The aim here is to find the strain along [001] under uniaxial stress at which the transverse strain of Sc4InN5 (C2/m) reaches 0.15 %, to within 0.03 %. This was done with calculations using PBEsol in VASP. It should be said that runs could only be carried out at -1.6, -0.8, +0.8 and +1.6 %, and no intermediate settings were considered.

The search began with a run at +1.6 %, giving -0.30 %. It is known that a crystal that is stretched in one direction usually shrinks across it. As the result up to this point was too low, this pointed towards -0.8 %, which gave 0.16 %. This lies close enough to the target of 0.15 %, and the search was therefore stopped after two runs.